At which biaxial strain in the (001) plane does the band gap of ZrHfO4 (P-4m2) come to 3.81 eV, within 0.04 eV? The question is addressed by calculations with PBE, carried out in Quantum ESPRESSO. Because the runs were restricted to 0, +1.2, +2.4 and +3.6 %, intermediate settings are not considered here.

The search begins at +3.6 %, where the result is 3.59 eV. Because the opening run at the extreme end of the range already produced a value below the target, the search could move in one direction only. At +2.4 % the result was 3.82 eV. In total two runs were needed, as this result falls within the tolerance. From interpolation between the runs, a value of exactly 3.81 eV is expected at about +2.45 %.